The task is to find the biaxial strain in the (111) plane at which Ru (fcc) has a volume per atom of 14.311 Å³, to within 0.020 Å³. Calculations with GFN1-xTB, performed in tblite 0.8.0, provide the answer. Calculations can be carried out only at the following settings: -1, -0.5, 0, +0.5 and +1 %.

The first run, at 0 %, gives 14.068 Å³. The value obtained so far is too low. Since stretching a crystal usually gives it more volume, the next run uses +0.5 %, which gives 14.185 Å³. According to a straight line through the last two points, the target lies at roughly +1.04 %. At +1 %, the nearest available setting, the value is 14.303 Å³. This agrees with the target of 14.311 Å³ within the tolerance, which concludes the search after three runs.